Which of the crystals that contain germanium has the desired formation energy?

To find a formation energy of -2.293 eV/atom, within 0.090 eV/atom, among 17 crystals that contain germanium, I ran PBEsol calculations in Quantum ESPRESSO 7.5 for one candidate after another. For each candidate, the mean nearest-neighbour distance from earlier calculations is as follows.

```
candidate             mean nearest-neighbour distance (Å)
ZrHfSi2Ge2 (C2)                                      2.67
Si3GeO8 (C2/m)                                       1.78
BaGeO3 (P6_3mc)                                      2.09
Ge2SiN4 (P2_1/m)                                     1.78
NiPdSiGe (Pmn2_1)                                    2.36
Hf5GeN8 (F-43m)                                      2.04
ZrHfCo4Si3Ge (Amm2)                                  2.34
Ru4GeP (P4mm)                                        2.32
Ni8SiGe3 (Pmm2)                                      2.34
HfTi2TaSi4Ge4 (C222)                                 2.58
ZrSiGe2O8 (P1)                                       1.72
Hf2SiGe (Pmmm)                                       2.71
CoMoGe2 (P2_1)                                       2.41
Fe3Co6Si2Ge (P-3m1)                                  2.39
Ta3V7Ge6 (P-62m)                                     2.51
SiGeSn2O8 (Immm)                                     1.86
GeSn (zinc blende)                                   2.65
```

As a guide, earlier results for crystals that contain germanium suggest that a larger mean nearest-neighbour distance usually goes with a higher formation energy, and candidates are chosen on that basis. Starting with ZrHfCo4Si3Ge, the result is -0.761 eV/atom. Since the result is above the target, I chose a crystal with a smaller mean nearest-neighbour distance, namely ZrSiGe2O8 (1.72 Å), which gave -2.331 eV/atom. This crystal is therefore the one that was sought.